Which of 10 crystals of three elements has an elastic constant C33 of 234.9 GPa, within 7.0 GPa? To answer this, the elastic constant C33 is calculated for one candidate at a time with PET-OMAD-S in UPET 0.3.1.

The following table lists the volume per atom of the candidates, drawn from calculations carried out earlier.

```
candidate  structure  volume per atom (Å³)
AgGeAs      P4_2/mmc                21.971
GaInO3           R3c                11.057
Al2CdSe4         I-4                25.296
In3SbP2        I-4m2                28.219
Mg3TiB8       P6/mmm                 9.158
Cs2PdC2        P-3m1                28.213
Rb2PdC2        P-3m1                25.773
Sc2CS           P3m1                19.502
HgCdSe2          R3m                28.464
Co2NiSi3      P4/mmm                10.578
```

For crystals of three elements, previous results indicate that the volume per atom and the elastic constant C33 tend to move in opposite directions, a larger volume per atom mostly accompanying a lower elastic constant C33. The next candidate is chosen with this in mind. For In3SbP2, the first candidate, the elastic constant C33 comes out at 75.3 GPa. That falls short, so the next candidate is GaInO3, with a smaller volume per atom of 11.057 Å³. The calculation gives 234.2 GPa. This is the crystal sought, as its value is close enough to 234.9 GPa.